Goal: find the pressure at which the band gap of SnO2 (rutile) reaches 2.28 eV, within 0.10 eV. Calculations with PBE in the unnamed plane-wave code. Only -2, -1, 0, 1.8, 4.2, 9, 18, 30, 45 and 60 GPa are open for calculation.

The starting run, at 0 GPa, yields 0.68 eV. The value falls short of the target. A probe at 18 GPa returns 1.58 eV. The last two runs put the target at about 32.0 GPa on a straight line. The closest setting, 30 GPa, gives 2.08 eV. Right direction, not far enough. Next run at 45 GPa: 2.64 eV. No setting meets the target. 30 GPa and 45 GPa are neighbours, and 2.28 eV lies between their results, but neither result is within tolerance. The closest is 30 GPa at 2.08 eV. A straight line between the two results reaches 2.28 eV at about 35.4 GPa.

For reference, the full sequence of runs is collected in the following table.

| pressure (GPa) | band gap (eV) |
|---|---|
| 0 | 0.68 |
| 18 | 1.58 |
| 30 | 2.08 |
| 45 | 2.64 |